## Screening crystals that contain lithium for a wanted value of density

Problem: which of 13 crystals that contain lithium has a density of 2.69 g/cm³, within 0.20 g/cm³? I calculate the density with WC in SIESTA, one candidate at a time.

The mean atomic mass of each candidate is already known and listed below.

```
candidate     structure  mean atomic mass (u)
LiCu7O4            P2/m                    43
Li8SeS3           Pm-3m                    19
Li2I3              R-3c                    79
KLiO       half-Heusler                    21
Na2LiF3           P-3m1                    18
LiAlGe           P4/nmm                    36
LiHgSnSb2         P-4m2                   114
Li2TaNbO6            R3                    38
LiBeBi           P4/nmm                    75
LiAu3        Cu3Au type                   149
LiZnN      half-Heusler                    29
LiBr          rock salt                    43
Li8Se3S           Pm-3m                    27
```

Earlier results for crystals that contain lithium show that those with a higher mean atomic mass mostly have a higher density. I use this to choose the next candidate.

I start with Li8SeS3, whose density comes out as 1.97 g/cm³.

To bring the value up I need a higher mean atomic mass, so I calculate Li8Se3S (27 u) and find 2.58 g/cm³.

That matches the target of 2.69 g/cm³ within the tolerance, so I stop here.